I looked for the strain along [001] under uniaxial stress at which ZrO2 (P4_2/nmc) has a minimum direct gap of 7.35 eV, allowing 0.01 eV either way, and used GLLB-SC in GPAW 26.7.0 for every run. The structures used here had already been relaxed with PBEsol. The available settings are -2.4, -1.2, 0, +1.2 and +2.4 %. No runs are possible between or beyond these values.

The first run, at 0 %, gave 7.31 eV. The value is too low, and one run alone does not show the direction. A second run at −1.2 % gave 7.14 eV. The last step went the wrong way, so I tried +1.2 %, on the other side. It gave 7.35 eV. Since this lies within the tolerance, no further runs were needed. The search took three runs in total.